We determine, with MACE-MPA-0 in MACE, the biaxial strain in the (001) plane at which Fe2Ni2N (P4/mmm) attains an in-plane stress of 5.1 GPa to within 0.6 GPa. Calculations are available only at -2.4, -1.2, +1.2 and +2.4 %.

A first calculation at -2.4 % yields -6.4 GPa. With the value too low, the next step follows from physics: more stretching needs more tensile stress. Hence +1.2 %, giving 2.7 GPa. The last two results, joined by a straight line, meet the target near +2.1 %. At +2.4 %, the closest available setting, the value is 5.5 GPa. This is within tolerance, and the search ends.

All runs described above are listed below in the order performed.

| strain (%) | in-plane stress (GPa) |
|---|---|
| -2.4 | -6.4 |
| 1.2 | 2.7 |
| 2.4 | 5.5 |